The task is to find, among 10 films with (100) faces that contain oxygen, a crystal whose electron affinity is 5.717 eV within 0.200 eV. Each candidate is calculated in turn with PBE, using GPAW 26.7.0.

The table below gives the band gap of each candidate, taken from earlier calculations.

\begin{tabular}{lrrr}
\hline
candidate & crystal structure & film & band gap (eV) \\
\hline
GeSnO4(100) & Cmmm & 16.3 Å & 0.56 \\
VPO4(100) & I-4 & 7.9 Å & 0.47 \\
KClO3(100) & Pnma & 20.7 Å & 5.34 \\
SnSiO4(100) & P-42\_1m & 6.8 Å & 1.99 \\
Si3S2O4(100) & – & 8 Å, S at the surface & 4.51 \\
Na6PbO5(100) & I4mm & 7.8 Å & 0.17 \\
CdSO4(100) & Pmn2\_1 & 6.6 Å & 2.86 \\
Ti3SO5(100) & – & 14 Å, S at the surface & 0.18 \\
SnO2(100) & rutile & 12.1 Å & 1.38 \\
InBiO3(100) & Pnma & 12.2 Å & 1.95 \\
\hline
\end{tabular}

Among films with (100) faces that contain oxygen, a larger band gap has mostly gone with a smaller electron affinity in earlier results, and this guides which candidate to try. The first candidate is VPO4(100), whose electron affinity comes out at 6.287 eV. The result is above the target. The next candidate should have a larger band gap, and SnO2(100), at 1.38 eV, gives 6.621 eV. Contrary to the rule of thumb, SnO2(100) takes us further from the target. Clearly the band gap does not settle the matter alone, and we continue. To bring the value down, we move to SnSiO4(100), whose band gap of 1.99 eV is larger. Its result is 5.657 eV. With this result we have found the crystal sought, and the search ends.